So for TiMo (Cmmm), we're looking for the biaxial strain in the (001) plane where the strain normal to the plane comes out at 0.504 %, within 0.100 %. The runs are PBE, done in VASP 6.6.1. Runs are possible at -1, -0.5, +0.5 and +1 %. That's the full list.

At +1 %, the result is -1.035 %. That's our starting point. The last value was too low. We know a crystal that is stretched in a plane usually gets thinner across it. That tells us the side to search. +0.5 % is next, and it gives -0.512 %.

The straight line through the last two results reaches the target near -0.47 %. So next is -0.5 %, the closest we have. That gives 0.531 %. Close enough to 0.504 %. We can stop.